Zn4SeS3 (P3m1): setting the mean nearest-neighbour distance by varying the biaxial strain in the (11-20) plane

For Zn4SeS3 (P3m1), the biaxial strain in the (11-20) plane is sought at which the mean nearest-neighbour distance comes to 2.3608 Å (within 0.0007 Å). Calculations with Stillinger-Weber in LAMMPS were used for this. Only a fixed set of settings can be used for the runs, namely 0, +0.5, +1 and +1.5 %.

The first run, at 0 %, gives 2.3564 Å.

The value so far is too low. Since stretching a crystal usually moves its atoms apart, the next run uses +1 %, which gives 2.3657 Å.

A linear estimate from the last two runs puts the target at about +0.47 %. The closest setting available, +0.5 %, was used and gives 2.3609 Å.

That lies within the tolerance, and no further runs were needed.